This entry determines the share of Cd replaced by Hg at which CdTe (zinc blende) attains a volume per atom of 36.885 Å³, within a tolerance of 0.030 Å³. The calculations use PBE and were run in VASP 6.6.1. The available settings are restricted to 0, 25, 50, 75 and 100 %, and no intermediate values can be computed.

The search begins at 0 %, where the value obtained is 36.251 Å³. The next run uses 25 % and gives 36.400 Å³. It was chosen because the first run, at a setting at one end of the range, had given a value that was too low, which left only settings on one side. The previous step was in the correct direction but insufficient. Continuing to 75 % gives 36.731 Å³. A straight line through the last two runs reaches the target at about 98 %. The nearest available setting is 100 %, which gives 36.865 Å³. This value lies within the tolerance, so no further runs are needed.